The question addressed here was at which biaxial strain in the (010) plane the band gap of Ba2TiSnO6 (Pmm2) would equal 1.71 eV to within 0.01 eV. It was answered with PBE calculations in VASP. The grid of settings comprised -0.5, 0, +0.5 and +1 % only.

A first calculation was made at 0 % and gave 1.66 eV.

Since the value was below the target and one run gave no indication of direction, a second calculation was performed at +0.5 %, yielding 1.62 eV.

A straight line through the last two runs reached the target at about -0.63 %. The nearest available setting was -0.5 %, which gave 1.71 eV.

The search was thus concluded at -0.5 %, with a value of 1.71 eV after three runs.